### Which share of As replaced by P gives the wanted maximum zone-centre vibration frequency for CaAgAs (P-62m)

The task is to find the share of As replaced by P at which the maximum zone-centre vibration frequency of CaAgAs (P-62m) reaches 269.4 cm⁻¹, within 2.0 cm⁻¹. Calculations with r2SCAN in VASP 6.6.1 answer it. Only 0, 33.3, 66.7 and 100 % can be used. Other settings are not available for runs.

The search starts at 66.7 %. The result is 254.2 cm⁻¹.
That is too low. The direction is not yet known. A second run goes at 0 %. It gives 238.6 cm⁻¹.
Wrong direction. The next run goes to the other side, at 100 %. It gives 268.9 cm⁻¹.
The result meets the target of 269.4 cm⁻¹ within the tolerance. The search stops after three runs.